The aim is to find the biaxial strain in the (001) plane at which Si14GeSn (P-42m) has an in-plane stress of 1.06 GPa, to within 0.20 GPa. Calculations were carried out with PET-OMat-S in UPET. The setting may take the values -1.6, -0.8, +0.8 and +1.6 % and no others.

The first run, at -1.6 %, gives -2.50 GPa.

The result up to this point is too low. Given that more stretching needs more tensile stress, the setting -0.8 % is taken next, and it gives -1.22 GPa.

From a linear estimate based on the last two runs, about +0.63 % is expected to give the target. The calculation is therefore run at +0.8 % and returns 1.14 GPa.

This result is close enough to the target, within the stated tolerance, and the search ends at this point.